At which thickness of a hydrogen-capped film with (10-10) faces does the band gap of SiGe (R-3m) hit 2.77 eV, within 0.05 eV? We find out by running HSE06@PBE calculations in GPAW 26.7.0. The geometries were taken as relaxed with PBE, a different method from the one used for these results. For this study, runs are limited to 3.4, 4.6, 5.7 and 6.9 Å, with nothing in between.

Starting point: 5.7 Å, which gives 2.34 eV. That is too low, and one run does not show which way to move, so the second run goes at 3.4 Å. It gives 3.07 eV.

Between 3.4 Å and 5.7 Å is where the target must be, so 4.6 Å is next. That run gives 2.78 eV. Close enough to the target of 2.77 eV, so we are done after three runs.